This search looks for the biaxial strain in the (001) plane at which the minimum direct gap of HfSnPb2O6 (Pmm2) equals 2.35 eV within 0.02 eV. Each run is a PBEsol calculation in VASP. Calculations can be run at 0, +1.2, +2.4 and +3.6 %, but not at values in between or beyond these.

The run at 0 % comes first and gives 2.44 eV. Because the first run, at the end of the range, gave a value that was too high, I could only move in one direction. I chose +1.2 % and obtained 2.35 eV. The search is complete after two runs, as the result falls within the tolerance.